Suppose we need the minimum direct gap of Zn2GaPN4 (I-4) to be 3.34 eV, within 0.01 eV. Calculations with r2SCAN in the unnamed plane-wave code tell us which biaxial strain in the (001) plane achieves this. Calculations are available only at the following settings: 0, +1, +2 and +3 %.

Starting at 0 %, the result is 3.39 eV. Starting at the limit of the range, the first run gave too high a value. The remaining settings all lie on one side of it. Of these, +1 % comes next. Its run gives 3.34 eV. Since this agrees with 3.34 eV within the tolerance, the search is complete after two runs.